This section determines the biaxial strain in the (0001) plane for which AlN (wurtzite) attains a band gap of 5.438 eV, to within 0.030 eV, using G0W0@LDA calculations in ABINIT 10.8.3. Structural relaxation had been carried out with r2SCAN before the properties were calculated. Only the settings 0, +1, +2 and +3 % are available for the runs.

Starting at 0 %, the calculation returns 5.917 eV. The search began at one of the two extreme settings, and the value obtained there was too high. This leaves only the settings on a single side as options, and +1 % was run next. It gave 5.684 eV.

A straight line through the last two results reaches the target at about +2.1 %. The nearest available setting is +2 %, which gives 5.452 eV. The value now agrees with the target of 5.438 eV within the tolerance, and the search is complete after three runs.